Density across crystals of space group P4/mmm: finding a suitable candidate

Using PBE in VASP 6.6.1, we calculate the density of 10 crystals of space group P4/mmm one by one until we find a value within 0.09 g/cm³ of 6.26 g/cm³.

We already have the mean atomic mass for all candidates, as listed here.

| candidate | mean atomic mass (u) |
|---|---|
| Mg2ZrHfO6 | 41.43 |
| Ba2TaAlSe6 | 95.64 |
| Ta2CuW | 152.32 |
| Ga2Ag | 82.44 |
| CsYHf2O6 | 67.48 |
| CsYV2O6 | 41.97 |
| Sr3Nb2SnO9 | 47.42 |
| KYSn2O6 | 46.14 |
| HfSiGe2O6 | 44.78 |
| La2TiMnO6 | 47.66 |

For crystals of space group P4/mmm, previous results indicate that the density mostly rises with the mean atomic mass: a higher mean atomic mass tends to mean a higher density. The choice of candidate follows this trend. We start with CsYV2O6. It gives 5.83 g/cm³. To bring the value up toward the target, we try a higher mean atomic mass. La2TiMnO6, at 47.66 u, gives 6.55 g/cm³. Since the value is too high, the next choice is HfSiGe2O6, whose mean atomic mass of 44.78 u is lower. It yields 6.30 g/cm³. Done after three runs: HfSiGe2O6 comes out at 6.30 g/cm³, within tolerance.